The aim is to identify which of 12 films that contain aluminium has an electron affinity of 4.611 eV, within 0.100 eV. The electron affinity is calculated for one candidate at a time, using HSE06 in VASP. The atomic positions and cell parameters were fixed at the result of a preceding relaxation with r2SCAN.

The band gap of each candidate is known from earlier calculations and is listed below.

```
candidate         crystal structure    film  band gap (eV)
Sc3AlN4(11-20)                 R-3m   6.2 Å          2.280
Al2PN(11-20)                   P3m1   8.7 Å          1.966
AlIn2P2N(11-20)                P3m1   3.8 Å          2.769
SrAlSnH(11-20)                 P3m1   6.7 Å          0.442
AlGa4Sb5(100)                  Imm2   4.3 Å          1.665
AlP(110)                zinc blende  17.4 Å          1.893
AlGeP(11-20)                   P3m1   3.9 Å          1.629
AlSb(110)               zinc blende   6.5 Å          0.645
AlTlAsP(11-20)                 P3m1  10.3 Å          1.160
ScAlN2(11-20)                   R3m   6.6 Å          2.961
Al2InSbAs2(100)                Imm2   6.3 Å          0.725
Al5SbAs3P(11-20)                R3m   4.0 Å          2.643
```

For films that contain aluminium, previous results indicate that the electron affinity is mostly smaller where the band gap is larger. The next candidate is chosen on this basis.

The search begins with AlSb(110). Its electron affinity is calculated to be 4.719 eV.

Since the result exceeds the target, the next candidate should have a larger band gap. Al2InSbAs2(100), at 0.725 eV, is selected and yields 4.630 eV.

This crystal meets the criterion, and no further candidates need to be examined.